Which strain along [010] under uniaxial stress gives W3SnTe3Se5 (Pm) the desired density

Target: a density of 8.731 g/cm³ for W3SnTe3Se5 (Pm), within 0.010 g/cm³. Setting: strain along [010] under uniaxial stress. Method: PBE+D3(BJ) in GPAW 26.7.0. Calculations are available only at -4.5, -3, -1.5 and 0 %.

At 0 %, the result is 8.659 g/cm³.

Because stretching a crystal usually lowers its density, a result that is too low points to -1.5 %. That setting gives 8.733 g/cm³. The result lies within the tolerance. The search ends after two runs.